**Which of the crystals that contain strontium has the wanted formation energy**

Among 12 crystals that contain strontium, we looked for one with a formation energy of -0.829 eV/atom, allowing 0.090 eV/atom, and evaluated the candidates one by one with PBEsol in the unnamed plane-wave code.

For each candidate the mean nearest-neighbour distance is already known from earlier calculations:

| candidate | structure | mean nearest-neighbour distance (Å) |
|---|---|---|
| Sr5CaGeSnO2 | Amm2 | 2.654 |
| Sr3Bi2O8 | R-3m | 2.085 |
| BaSrCd4P4 | C2/m | 2.722 |
| SrZnF4 | Cmc2_1 | 2.075 |
| SrCaMg4Sb4 | P2/m | 2.929 |
| Sr2VInS6 | Pmm2 | 2.440 |
| SrMnSeO6 | P312 | 1.897 |
| SrAgO2 | P4/mmm | 2.230 |
| KSrTi2O6 | P4/mmm | 2.109 |
| Sr6CSN2 | P4/mmm | 2.669 |
| Sr2TiRuO6 | Fm-3m | 2.104 |
| Ba2Na3SrP3 | Amm2 | 3.038 |

Earlier results for crystals that contain strontium show that those with a larger mean nearest-neighbour distance mostly have a higher formation energy, which guides the choice among these candidates.

The first candidate is Sr5CaGeSnO2, whose formation energy comes out as -1.542 eV/atom. As this falls short of the target, we moved to Ba2Na3SrP3, a crystal with a larger mean nearest-neighbour distance (3.038 Å), which gives -0.813 eV/atom. The target, -0.829 eV/atom, is thus matched within the tolerance, and the search ends with this crystal after two runs.